Here we search among 13 crystals that contain copper for one with a density of 12.825 g/cm³, within 0.300 g/cm³. Each candidate is calculated in turn with PBEsol in GPAW. The mean atomic mass needs no new calculation. The values for all candidates are these:

| candidate | mean atomic mass (u) |
|---|---|
| ZnCu2O4 (I4_1/a) | 36.6 |
| ScCuS2 (R-3m) | 43.2 |
| GaCuS2 (I-42d) | 49.3 |
| CuAg2AsS4 (Ama2) | 60.3 |
| K2CuBiF6 (P4/mmm) | 46.5 |
| Cu4SiGeTe6 (Cm) | 93.4 |
| Al5Cu3Ir (Imm2) | 57.5 |
| CuAgCl2 (R-3m) | 60.6 |
| MnCu2PbS4 (I-42m) | 64.7 |
| Cu3Pt (Fm-3m) | 96.4 |
| Cu2AsBr (P3m1) | 70.5 |
| YTaCu2Si4 (P4mm) | 63.7 |
| CoNiCuIr (P3m1) | 93.3 |

Earlier results for crystals that contain copper show that those with a higher mean atomic mass mostly have a higher density, and we use this to guide the choice. We start with MnCu2PbS4, which gives 5.331 g/cm³. That is too low, so next comes a crystal with a higher mean atomic mass: Cu3Pt, whose mean atomic mass is 96.4 u. It gives 12.846 g/cm³. Its value matches the target of 12.825 g/cm³ within the tolerance, so this is the crystal the search was meant to find.